**Selection of a crystal by change in volume per atom from calcium-doped crystals that contain oxygen**

The aim is to find, among 10 calcium-doped crystals that contain oxygen, one with a change in volume per atom of 1.5 %, within 0.2 %. Candidates are calculated one after the other with SevenNet-l3i5 in SevenNet 0.13.0. Known values of the distance to the site's neighbours, from previous calculations, for all candidates:

| candidate | crystal structure | defect | mean distance to neighbours (Å) |
|---|---|---|---|
| LaY3O6 | P3m1 | Ca-doped, cell of 40 atoms | 2.313 |
| BaO | NiAs type | Ca-doped, cell of 36 atoms | 2.597 |
| Na3AgO2 | Ibam | Ca-doped, cell of 24 atoms | 2.333 |
| LaLuSO2 | P3m1 | Ca-doped, +1.5% biaxial strain in the (0001) plane, cell of 35 atoms | 2.401 |
| ZrO2 | Pca2_1 | Ca-doped, cell of 24 atoms | 2.401 |
| BaNb4O6 | P4/mmm | Ca-doped, cell of 44 atoms | 2.940 |
| LiNbO2 | P6_3/mmc | Ca-doped, cell of 32 atoms | 2.252 |
| NaLiN2O6 | R-3 | Ca-doped, cell of 40 atoms | 2.332 |
| SrO | rock salt | Ca-doped, cell of 32 atoms | 2.527 |
| LuYO3 | P3m1 | Ca-doped, cell of 30 atoms | 2.297 |

The choice of the next candidate follows a trend from earlier results for calcium-doped crystals that contain oxygen: where the distance to the site's neighbours is larger, the change in volume per atom is mostly smaller. The calculation for Ca-doped SrO comes first and yields -1.2 %. The value is too low. The candidate Ca-doped LiNbO2 has a smaller distance to the site's neighbours, 2.252 Å, and its result is 3.1 %. A straight line through the last two results puts the target at a distance to the site's neighbours of about 2.354 Å. Of the remaining candidates, Ca-doped Na3AgO2 comes nearest (2.333 Å) and gives 1.6 %. The crystal meets the criterion, so no further candidate is needed. Total: three runs.